To settle which uniaxial strain along z yields a volume per atom of 17.56 Å³ for InPd (CsCl type), within 0.04 Å³, a series of PBEsol calculations was run in the unnamed plane-wave code. Because runs can only be performed at -3, -2.5, -2, -1.5, -1, 0, +0.5, +1, +2.5 and +3 %, the question comes down to choosing among these settings.

Starting at 0 %, the calculation returns 17.13 Å³. It is known that stretching a crystal usually gives it more volume. Since the value found so far is too low, the search shifts accordingly to +2.5 %, where the result is 17.56 Å³. With that, the target of 17.56 Å³ is met within the tolerance, and two runs turned out to be enough.